**How to pick, from crystals of space group P-4m2 that contain arsenic, a crystal with a chosen minimum direct gap**

Using PBEsol in the unnamed plane-wave code, we calculate the minimum direct gap of one candidate at a time, looking among 11 crystals of space group P-4m2 that contain arsenic for one that gives 0.391 eV within 0.040 eV.

Earlier calculations give the mean nearest-neighbour distance for every candidate, as shown in the following table.

\begin{tabular}{lr}
\hline
candidate & mean nearest-neighbour distance (Å) \\
\hline
In3AsP2 & 2.5654 \\
Ga3AsP2 & 2.3767 \\
AlGaIn2As4 & 2.5097 \\
Al7GaAs8 & 2.4557 \\
AlGa2InAs4 & 2.4803 \\
GaIn3As2P2 & 2.5229 \\
Al2Ga2As3P & 2.4243 \\
Ga2AsP & 2.3879 \\
GaAlAs2 & 2.4541 \\
Al3AsP2 & 2.3885 \\
LiGa3As2Se2 & 2.4474 \\
\hline
\end{tabular}

A useful pattern from earlier results: among crystals of space group P-4m2 that contain arsenic, a larger mean nearest-neighbour distance mostly comes with a smaller minimum direct gap. We will use this as a guide.

1. To begin, we take Ga2AsP, which gives 1.040 eV.
2. Too high. The next candidate should have a larger mean nearest-neighbour distance, so we take AlGa2InAs4, at 2.4803 Å, and get 0.379 eV.

This crystal matches the target closely enough, and the search is complete.